## A search of crystals of space group P-43m by estimated Vickers hardness

Among 12 crystals of space group P-43m, I searched for one with an estimated Vickers hardness of 2.7 GPa, within 0.5 GPa. The calculations used PET-OMat-S+D3(BJ) in UPET 0.3.1, one candidate per run. From earlier calculations we have the volume per atom for each candidate:

| candidate | volume per atom (Å³) |
|---|---|
| AlIn3N4 | 14.23 |
| Al4AsP3 | 20.85 |
| GaIn3Sb4 | 33.44 |
| Ga3AlAs4 | 22.91 |
| GaAl3As4 | 22.82 |
| Al4As3P | 22.10 |
| In4Sb3P | 32.56 |
| In4SbP3 | 27.79 |
| Ga3InSb4 | 30.29 |
| Si3SnC4 | 11.53 |
| Al3InN4 | 11.60 |
| SiSn3C4 | 14.39 |

The choice was guided by earlier results for crystals of space group P-43m. In those, a larger volume per atom mostly came with a lower estimated Vickers hardness.

1. The search began with Ga3AlAs4. That gives 6.0 GPa.
2. Too high, so I picked In4SbP3, whose volume per atom is larger at 27.79 Å³. Its result is 4.0 GPa.
3. Joining the last two results with a straight line, the target falls at a volume per atom of about 30.96 Å³. Of the remaining crystals, Ga3InSb4 is closest, at 30.29 Å³. It gives 3.8 GPa.
4. The result is above the target. I moved to a crystal with a larger volume per atom, In4Sb3P with 32.56 Å³. It comes out at 3.0 GPa.

That matches the target of 2.7 GPa. The search ends with this crystal, after four runs.